Locating a crystal with a given formation energy among crystals that contain titanium

Using the unnamed code with r2SCAN, we calculate the formation energy of 15 crystals that contain titanium, one at a time, looking for a value of −1.60 eV/atom within 0.10 eV/atom. The table below lists the mean nearest-neighbour distance of every candidate, taken from earlier calculations.

| candidate | structure | mean nearest-neighbour distance (Å) |
|---|---|---|
| TiNbSiGe | Cmm2 | 2.5713 |
| TiIn | Pmma | 2.8988 |
| HfTiSiGe | Pmma | 2.6791 |
| TiAl2W3C2 | P3m1 | 2.2737 |
| BaSrTiNbO6 | P4/nmm | 2.1564 |
| TiTaAlMo | P4mm | 2.7501 |
| ZrTi3O8 | Cmmm | 1.9656 |
| TiNi2B | Heusler | 2.3787 |
| HfTiSi2 | Pmmm | 2.6920 |
| TiTa3N2 | P3m1 | 2.1517 |
| Ti2CN | R-3m | 2.1363 |
| Ti2VMoSi4 | Pmm2 | 2.5667 |
| Zr2TiNbN4 | P4/mmm | 2.2338 |
| TiTaN2 | P-3m1 | 2.1693 |
| ZrTi3Si8 | Cm | 2.4991 |

To guide the choice, we rely on earlier results for crystals that contain titanium: where the mean nearest-neighbour distance is larger, the formation energy is mostly higher as well. We start with HfTiSi2. Its formation energy is calculated to be −0.46 eV/atom. The result is above the target, so we move to a crystal with a smaller mean nearest-neighbour distance. We choose TiNi2B (2.3787 Å), which gives −0.15 eV/atom. Contrary to the rule of thumb, TiNi2B takes us further from the target. Clearly the mean nearest-neighbour distance does not decide everything, but we carry on. Since the value is too high, we try ZrTi3O8, whose mean nearest-neighbour distance is smaller at 1.9656 Å. The result is −3.39 eV/atom. From a straight line through the two most recent results, we need a mean nearest-neighbour distance of about 2.1938 Å. TiTaN2, with 2.1693 Å, is the closest of the remaining candidates and gives −1.35 eV/atom. A linear estimate from the last two results suggests a mean nearest-neighbour distance of about 2.1443 Å. Among those left, TiTa3N2 is nearest, with 2.1517 Å. Its result is −1.09 eV/atom. The rule of thumb fails here: TiTa3N2 lies further from the target than before. The mean nearest-neighbour distance is not all that counts, and the search continues. Since the value is too high, we try Ti2CN, whose mean nearest-neighbour distance is smaller at 2.1363 Å. The result is −1.54 eV/atom. The target of −1.60 eV/atom is met within the tolerance, so this is the crystal we wanted.